**Which of the crystals that contain hafnium has the formation energy I am after**

Using r2SCAN+rVV10 in VASP 6.6.1, I compute the formation energy of one candidate after another among 13 crystals that contain hafnium until one is at -0.97 eV/atom to within 0.09 eV/atom. I list the known mean atomic mass of every candidate here:

\begin{tabular}{lrr}
\hline
candidate & structure & mean atomic mass (u) \\
\hline
HfSeS & P3m1 & 96.51 \\
ZrHfGe2O8 & I-4m2 & 45.25 \\
HfSi2GeO8 & Pmm2 & 36.27 \\
HfPtSe2S2 & P3m1 & 99.27 \\
HfPtS4 & C2/m & 83.64 \\
HfTe2 & CdI2 type & 144.56 \\
Zr3HfS8 & P-4m2 & 59.05 \\
HfTaTe4 & P2/m & 144.97 \\
Hf3C2 & R-3m & 111.90 \\
Hf2CS2 & I4/mmm & 86.62 \\
HfSiC2 & P-4m2 & 57.65 \\
Hf2TaSe4S2 & P3m1 & 101.99 \\
MgHfSb2 & R-3m & 111.58 \\
\hline
\end{tabular}

From what I have seen before for crystals that contain hafnium, the mean atomic mass and the formation energy tend to rise together. I pick candidates on that basis.

Starting with Hf2CS2, I get a formation energy of -1.07 eV/atom.

To bring the value up I chose HfPtSe2S2, whose mean atomic mass of 99.27 u is higher. Its result is -1.09 eV/atom.

The rule of thumb fails for HfPtSe2S2: the result moved away from the target. There is more to it than the mean atomic mass. To bring the value up I chose Hf2TaSe4S2, whose mean atomic mass of 101.99 u is higher. Its result is -1.41 eV/atom.

With Hf2TaSe4S2 the result got further from the target, so the mean atomic mass alone does not decide it. To bring the value up I chose Hf3C2, whose mean atomic mass of 111.90 u is higher. Its result is -0.98 eV/atom.

This is within tolerance, so the search ends here after four runs.